At which share of Si replaced by Ge does the lattice parameter b of Si2N2O (Cmc2_1) reach 5.70 Å, within 0.03 Å? This is answered with PBE calculations in CP2K. The available settings are 0, 25, 75 and 100 %. Runs at other values are not possible.

Starting at 0 %, the value comes out as 5.54 Å.
Next run: 75 %, which gives 5.76 Å. It was chosen because the first run used a setting at one end of the range and gave too low a value, so all remaining candidates lie on one side.
Between 0 % and 75 % the value passes the target, so the next setting is 25 %. The result is 5.61 Å.
The best that the available settings offer is 75 %, with 5.76 Å, and that is still outside the tolerance. The target 5.70 Å lies between the results for the neighbouring settings 25 % and 75 %. A straight line through those two results crosses the target at about 55 %.